Search among crystals that contain selenium for a target density

A density of 6.29 g/cm³, within 0.10 g/cm³, is looked for among 11 crystals that contain selenium. Candidates are calculated singly with LDA in SIESTA. Already available for all candidates is the mean atomic mass, as listed below.

| candidate | structure | mean atomic mass (u) |
|---|---|---|
| Cd4TeSeS2 | I-42m | 90.0 |
| NbWSe2S2 | P-6m2 | 83.1 |
| GaInTeSe | Cm | 97.8 |
| PbSe2 | Pbcn | 121.7 |
| Re4Te2Se3S3 | Pm | 111.1 |
| WSnSe4 | P2/m | 103.1 |
| GeSe | zinc blende | 75.8 |
| SnSe | rock salt | 98.8 |
| Ga2GeSe4 | R-3m | 75.4 |
| WMoTe2Se2 | P3m1 | 115.5 |
| Cd4Pb2Te3Se3 | P3m1 | 123.6 |

The candidates were chosen with the help of a trend seen in earlier results for crystals that contain selenium: where the mean atomic mass is higher, the density is mostly higher as well. The search is started with GeSe. Its density is found to be 4.16 g/cm³. With the result below the target, SnSe is calculated next, as its mean atomic mass of 98.8 u is higher. This yields 6.23 g/cm³. This crystal is therefore the one that was sought, and the search ends after two runs.